# Search over share of In replaced by Ga for a specified volume per atom of InSb (zinc blende)

This memo sets out a search for the share of In replaced by Ga giving InSb (zinc blende) a volume per atom of 36.898 Å³ within 0.300 Å³, using PBE calculations in CP2K 2026.2. Only the settings 0, 25, 50, 75 and 100 % are available for calculation.

At 50 % the result is 33.650 Å³. The result falls short of the target, but one run cannot show the trend. A second run at 75 % gives 32.047 Å³. The last step went the wrong way, so the next run was at 0 %, on the other side. It gives 36.950 Å³. The value falls within tolerance, which concludes the search after three runs.